This search uses PBE in VASP 6.6.1 to calculate the band gap of 10 crystals of space group P6_3mc that contain sulfur, one at a time, until one comes to 0.59 eV within 0.05 eV. For every candidate, earlier calculations provide the formation energy, listed below.

| candidate | formation energy (eV/atom) |
|---|---|
| Cd2HgS3 | −0.4617 |
| CaMnS3 | −0.9771 |
| PbS | −0.4893 |
| La4MnS6O | −2.1297 |
| La4NiS6O | −2.0499 |
| CdPbSeS | −0.4944 |
| Cd2SeS | −0.6192 |
| CdS | −0.6340 |
| ZnS | −0.8031 |
| HgS | −0.1229 |

The choice is guided by a trend seen earlier for crystals of space group P6_3mc that contain sulfur: those with a higher formation energy tend to have a smaller band gap. Candidate one is CdPbSeS, and it gives 1.14 eV. Above target. Next is HgS, chosen for its higher formation energy (−0.1229 eV/atom), and it gives 0.00 eV. A straight line through the last two results puts the target at a formation energy of about −0.3152 eV/atom. Of the crystals left, Cd2HgS3 comes nearest, at −0.4617 eV/atom, and gives 0.37 eV. That is too low, so a crystal with a lower formation energy is next: PbS, whose formation energy is −0.4893 eV/atom. It gives 0.57 eV. This crystal fits the target, and the search ends here.